Among 14 crystals that contain barium, one with a formation energy of −1.279 eV/atom is sought. The tolerance is 0.090 eV/atom. Calculations use PBE in VASP 6.6.1 and cover one candidate per run. Input data: the volume per atom of each candidate, from earlier calculations.

| candidate | structure | volume per atom (Å³) |
|---|---|---|
| BaSrZrTiO6 | F-43m | 13.7 |
| Ba2CuSb2O6 | I4/mmm | 16.6 |
| BaNa2MgP2O8 | P-3 | 12.5 |
| BaMnO3 | cubic perovskite | 12.1 |
| Ba2PrNiSe5 | Cmc2_1 | 30.8 |
| Ba3MnAg10 | Immm | 25.0 |
| Ba2SrZr3O9 | Amm2 | 14.9 |
| BaHgO2 | R-3m | 25.0 |
| Ba3MnP3 | Cmce | 30.3 |
| Ba2TeO | P3m1 | 40.4 |
| Ba6Sr6Pb4SO3 | Fmm2 | 33.6 |
| BaPr2CoS5 | I4/mcm | 23.5 |
| Ba4SnPbO8 | P2/m | 17.9 |
| Ba2MnS3 | P-6 | 36.7 |

Earlier results cover crystals that contain barium. Within this group, the formation energy is mostly higher when the volume per atom is larger. This trend guides the next choice. First, BaMnO3 is tried. Its formation energy is −2.189 eV/atom. The last result is too low. A crystal with a larger volume per atom is next. This is BaPr2CoS5, with a volume per atom of 23.5 Å³. It gives −1.949 eV/atom. The result falls short. The search moves to a larger volume per atom. The candidate is Ba2PrNiSe5, at 30.8 Å³. The result is −1.717 eV/atom. The value lies below the target. So the next candidate should have a larger volume per atom. Ba2MnS3 is chosen, at 36.7 Å³. Its result is −1.275 eV/atom. The condition is fulfilled by this crystal. No further candidates are examined.